Adjusting the strain normal to the plane of Ta2GeTe (Imm2) by varying the biaxial strain in the (010) plane

To determine the biaxial strain in the (010) plane at which Ta2GeTe (Imm2) attains a strain normal to the plane of -1.306 %, within 0.300 %, a series of PBEsol calculations was carried out in GPAW. Calculations are available only at -3, -1.5, +1.5 and +3 %, so the search is confined to these settings.

The first calculation, at -3 %, gives 3.269 %. It is known that a crystal that is stretched in a plane usually gets thinner across it. As the result so far was too high, the search continued with -1.5 %, yielding 1.587 %. From the last two runs, a linear estimate puts the target at roughly +1.1 %. The closest setting that can be used is +1.5 %, where the value is -1.497 %. This is close enough to the target of -1.306 %, and the search ended after three runs.